Among 9 crystals that contain germanium, I looked for one with a longitudinal speed of sound of 3.16 km/s to within 0.20 km/s. The calculations were done with MACE-MPA-0 in MACE, one candidate at a time.

Here is the volume per atom of each candidate, as known from earlier calculations:

```
candidate    structure  volume per atom (Å³)
SiGe             P-3m1                 21.77
Mg2ZnGeO4       P4/mmm                 10.96
SiGeSnO6            P1                 15.26
Zn3Ag3GeSn          Pm                 18.18
Ti2VSi4Ge2        C222                 14.21
GeSnSe4           Imma                 25.86
Zr2Hf2GeO10       R-3m                 10.80
Ni4Si3Ge            Pm                 12.47
Si5GeSnC5         P3m1                 12.74
```

What helps here is that, for crystals that contain germanium, earlier results show a larger volume per atom mostly going with a lower longitudinal speed of sound. I picked candidates on that basis.

Starting with Mg2ZnGeO4, the result was 6.53 km/s.

That is too high, so the next candidate has a larger volume per atom: SiGe, with 21.77 Å³. It gave 5.99 km/s.

Too high, so the search moved to a larger volume per atom. The next candidate, GeSnSe4 with 25.86 Å³, gave 3.17 km/s.

That matches the target of 3.16 km/s within the tolerance, so this is the crystal I was looking for. It took three runs to find it.